### On the shear strain between [110] and [001] at which ZnTe (zinc blende) attains a set minimum direct gap

At which shear strain between [110] and [001] does the minimum direct gap of ZnTe (zinc blende) come to 1.154 eV, within 0.006 eV? Calculations with PBEsol, run in VASP 6.6.1, are used to answer this. The available settings are limited to 0, +1.12, +2.25 and +3.38 %.

First, 0 % is tried, giving 1.235 eV. The result from the first run, made at one end of the settings, is too high. The search is thus confined to one side, and +1.12 % follows. The value obtained is 1.198 eV.

A linear estimate from the last two runs puts the target near +2.5 %. The closest setting available is +2.25 %, which gives 1.157 eV. The target is reached within the tolerance, and the search is stopped.